Target: an in-plane stress of 1.14 GPa (tolerance 0.30 GPa) for Co3Ni4Ge4 (P3m1), adjusted through the biaxial strain in the (11-20) plane. Method: PBEsol, the unnamed code. The computed settings are restricted to -1, -0.5, +0.5 and +1 %.

The search starts at -1 %, with a result of -2.96 GPa. The value obtained so far is too low, and more stretching needs more tensile stress. The search therefore moved to -0.5 %, where the result is -1.43 GPa. From a straight line through the previous two runs, the target is expected at about +0.34 %. The next run was therefore made at +0.5 % and gives 1.32 GPa. The deviation from the target of 1.14 GPa is within the tolerance, and the search ends after three runs.